**The surface energy of BaTe (rock salt) as a function of thickness of a film with (110) faces**

The question is at which thickness of a film with (110) faces the surface energy of BaTe (rock salt) reaches 0.468 J/m², within 0.005 J/m². Calculations with PBEsol in Quantum ESPRESSO 7.5 answer it. Calculations are available only at 4.9, 9.8, 14.7 and 19.7 Å, so the answer must be chosen from these settings.

In the first run, at 9.8 Å, the value obtained is 0.544 J/m². The result lies above the target, but one run cannot tell which way the setting should move. A run at 14.7 Å gives 0.557 J/m². The last step went the wrong way, so the next run is on the other side, at 4.9 Å. It gives 0.467 J/m². This meets the target of 0.468 J/m² within the tolerance, and no further runs are needed.

A complete list of the runs, in the order they were made, appears in the table below.

```
thickness (Å)  surface energy (J/m²)
9.8                            0.544
14.7                           0.557
4.9                            0.467
```